# Selecting from lithium-doped crystals by change in volume per atom

The task: find which of 8 lithium-doped crystals reaches a change in volume per atom of 0.4 %, within 0.1 %, calculating one candidate at a time with PET-OMat-S+D3(BJ) in UPET. The distance to the site's neighbours of the candidates, taken from earlier calculations, is listed below.

| candidate | crystal structure | defect | mean distance to neighbours (Å) |
|---|---|---|---|
| BeO | P4_2/mnm | Li-doped, cell of 32 atoms | 1.83 |
| MgS | P6_3mc | Li-doped, cell of 48 atoms | 2.40 |
| SiC | zinc blende | Li-doped, cell of 54 atoms | 2.06 |
| Si3GeC4 | P-43m | Li-doped, cell of 32 atoms | 2.07 |
| C | diamond | Li-doped, cell of 54 atoms | 1.83 |
| Na2AlInSi4O12 | C2 | Li-doped, cell of 40 atoms | 2.33 |
| ZnCd3S4 | P-43m | Li-doped, cell of 32 atoms | 2.39 |
| Ge | diamond | Li-doped, cell of 32 atoms | 2.41 |

In earlier results for lithium-doped crystals, distance to the site's neighbours and change in volume per atom mostly move in opposite directions, a larger distance to the site's neighbours coming with lower values of change in volume per atom. The next candidate is chosen accordingly.

Calculated first, Li-doped Na2AlInSi4O12 gives -0.9 %.

That is too low, so a crystal with a smaller distance to the site's neighbours comes next: Li-doped SiC, with 2.06 Å. It gives 0.7 %.

By a straight line through the last two points, the target lies at a distance to the site's neighbours near 2.11 Å. The closest candidate left, Li-doped Si3GeC4 at 2.07 Å, yields 0.4 %.

This is the crystal that was looked for, and the search ends.